The aim was to find the biaxial strain in the (0001) plane at which the volume per atom of Sb2S3 (R-3m) reached 24.112 Å³, within 0.060 Å³. This was done with PBE+D3(BJ) calculations in VASP 6.6.1. The calculations were restricted to the settings -2.4, -1.2, 0, +1.2 and +2.4 %, and no other values were accessible.

The search began at 0 %, which gave 23.604 Å³. Because stretching a crystal usually gives it more volume, and the value obtained so far was too low, the appropriate next setting was +2.4 %. It gave 24.125 Å³.

The result lay within the tolerance of the target, so the search for 24.112 Å³ was complete after two runs. Interpolation between the runs put the setting for exactly 24.112 Å³ at about +2.34 %.